We want to find the pressure at which the minimum direct gap of InAlN2 (P3m1) comes to 1.145 eV, to within 0.010 eV, using PBE+D3(BJ) calculations in GPAW. The calculations can be done at 0, 5, 10, 15 and 20 GPa and at no other settings.

The search begins at 0 GPa, with a result of 0.947 eV.

The first run already used the setting at the end of the range, and its value came out too low. Only settings on one side remain, so the next run used 5 GPa, which gave 1.025 eV.

From a linear estimate through the last two points, the target lies near 12.7 GPa. We ran the closest available setting, 15 GPa, and obtained 1.144 eV.

This result is inside the tolerance, so the search is complete.